# Reaching a target minimum direct gap in Cl (Cmce) by varying the pressure

The aim is to find the pressure at which the minimum direct gap of Cl (Cmce) reaches 2.91 eV, within 0.01 eV. Calculations with r2SCAN in GPAW 26.7.0 are used to answer this. Structural relaxation was carried out in advance with HSE06+D3, and the values were calculated for those structures. Only the settings 0, 1.5, 3 and 6 GPa were available for the runs.

At 0 GPa, the first calculation gives a value of 3.06 eV. The opening run sat at one end of the available settings, and the value it produced was too high. The remaining candidates all lie on one side, so 1.5 GPa comes next. Its result is 2.98 eV. A linear estimate from the last two results places the target near 2.8 GPa, so the next run is at 3 GPa, the closest available setting. It yields 2.96 eV. From the last two runs, a linear estimate puts the target at about 6.7 GPa. The closest setting available is 6 GPa, and there the result is 2.91 eV. This meets the target of 2.91 eV within the tolerance, so the search stops after four runs.